For FeCo9 (P-6m2), the pressure is varied until the lattice parameter c is 20.227 Å within 0.009 Å. Each run is an EAM calculation in LAMMPS. Calculations are available at 0, 1.5, 3, 4.5 and 6 GPa and at no other settings.

Run one is at 0 GPa and gives 20.398 Å.

Pressure usually shortens the lattice parameters. With the current value too high, that points to 3 GPa, which gives 20.308 Å.

Following a straight line through the last two runs, about 5.7 GPa should hit the target. At 6 GPa, the nearest setting available, the result is 20.224 Å.

Close enough to 20.227 Å, and the search stops here.